Calculations with PET-MAD-S 1.6 in UPET 0.3.1 are used to find the pressure that brings the density of In2Cu (CdI2 type) to 7.98 g/cm³, within 0.03 g/cm³. Calculations are available only at the following settings: 0, 1, 2 and 4 GPa.

A first run is made at 4 GPa. It gives 8.50 g/cm³. Because pressure raises the density and the value so far is too high, 2 GPa is the setting to try next. It gives 8.27 g/cm³. The last two runs, joined by a straight line, meet the target at about -0.5 GPa. The run at 0 GPa, the nearest available, gives 8.00 g/cm³. The target of 7.98 g/cm³ is thus met within the tolerance, and the search stops here.